The task is to find which of 8 crystals that contain sulfur has a density of 4.643 g/cm³, within 0.100 g/cm³. We shall calculate the density with PBE+rVV10 in VASP 6.6.1, taking one candidate after another.

The table below lists the mean atomic mass of each candidate, which is already known.

```
candidate,structure,mean atomic mass (u)
HfS2,CdI2 type,80.87
PtS2,CdI2 type,86.40
TaS2,CdI2 type,81.69
CdS,wurtzite,72.23
ZnS,wurtzite,48.72
HgS,zinc blende,116.33
TmS,rock salt,100.50
TaS2,P6_3/mmc,81.69
```

Earlier results for crystals that contain sulfur show that those with a higher mean atomic mass mostly have a higher density. We use this to guide our choice.

The first candidate is TaS2 (CdI2 type). Its density comes out as 6.907 g/cm³. Too high. Following the rule of thumb, we move to a lower mean atomic mass and try ZnS (48.72 u), which gives 4.061 g/cm³. Since the value is too low, we look for a higher mean atomic mass. CdS has 72.23 u, and its result is 4.667 g/cm³. The result is near enough to 4.643 g/cm³, and this crystal is the one we wanted.